The question is which of 12 crystals that contain carbon has an effective electron mass of 0.952 mₑ, within 0.030 mₑ. We calculate the effective electron mass with PBEsol in VASP, one candidate at a time.

The table below lists the band gap of each candidate, taken from earlier calculations.

| candidate | structure | band gap (eV) |
|---|---|---|
| Cd4CCl4 | I4/mmm | 0.6 |
| Si5SnC6 | Pm | 0.8 |
| CO2 | P6_222 | 6.2 |
| Si8GeSnC10 | Pm | 0.9 |
| Ag2CO3 | P2_1/m | 0.5 |
| Li2Mg2CS | P4mm | 1.2 |
| CdCS3 | R-3c | 0.6 |
| LiAlC | P6_3/mmc | 1.9 |
| Ca2CdC3N6 | C2/m | 2.9 |
| Sn2CN4 | Aea2 | 1.7 |
| CaZnC2O6 | R-3 | 4.0 |
| Cd2HgC3N6 | C2/m | 1.3 |

Earlier results for crystals that contain carbon show that those with a larger band gap mostly have a larger effective electron mass. We use this to guide the choice of candidates.

For the first candidate, Si8GeSnC10, the result is 0.324 mₑ.

The target lies higher, so we went to a crystal with a larger band gap: CaZnC2O6, at 4.0 eV, which gives 1.023 mₑ.

The target lies lower, so we went to a crystal with a smaller band gap: Ca2CdC3N6, at 2.9 eV, which gives 0.947 mₑ.

The result lies close enough to 0.952 mₑ, which makes this crystal the one we wanted. The search ended after three runs.